## Finding the right pressure for the density of Ti2Ag (I4/mmm)

Our aim was to tune the pressure until the density of Ti2Ag (I4/mmm) came within 0.01 g/cm³ of 7.04 g/cm³. All runs were done in VASP 6.6.1 with PBEsol. The calculations could be done at 0, 1.5, 3 and 4.5 GPa only.

We started at 0 GPa and got 6.81 g/cm³. Our current value is too low. From physics we expect that pressure raises the density. Following that, we chose 1.5 GPa, and it gave 6.89 g/cm³. Drawing a straight line through the last two results puts the target near 4.3 GPa, so we ran the closest available setting, 4.5 GPa, and got 7.05 g/cm³. That lies within the tolerance of the target, so no more runs are needed.